Our question concerns La2WO6 (R-3): what biaxial strain in the (0001) plane brings its density to 5.15 g/cm³, give or take 0.05 g/cm³? To find out, we run PBE calculations in VASP. You are limited to the settings -1.5, 0, +1.5 and +3 %, and no runs can be made at values in between.

The first calculation, at 0 %, yields 5.01 g/cm³.

Our current result is too low, and we know that stretching a crystal usually lowers its density. This tells us which side of the range to search, and the next run, with -1.5 %, gives 5.24 g/cm³.

Since -1.5 % and 0 % are neighbouring settings and neither of their results comes within the tolerance of the target, there is nothing left to try, even though the target of 5.15 g/cm³ lies between them. We therefore record -1.5 %, with 5.24 g/cm³, as the closest setting, and note that linear interpolation puts the target at about -0.9 %.